Target density of MgSe (rock salt): scan over strain along [001] under uniaxial stress

The aim was to find the strain along [001] under uniaxial stress at which the density of MgSe (rock salt) reached 4.131 g/cm³, within 0.004 g/cm³. This was answered with r2SCAN calculations in the unnamed plane-wave code. Runs were possible only at the following settings: 0, +1.2, +2.4 and +3.6 %.

At +3.6 %, the first run gave 4.103 g/cm³. Because stretching a crystal usually lowers its density and the value so far was too low, the setting +1.2 % was tried next. It gave 4.159 g/cm³.

From the last two runs, a linear estimate pointed to about +2.4 %. At +2.4 %, the nearest setting available, the result was 4.131 g/cm³. That met the target of 4.131 g/cm³ within the tolerance, so the search stopped.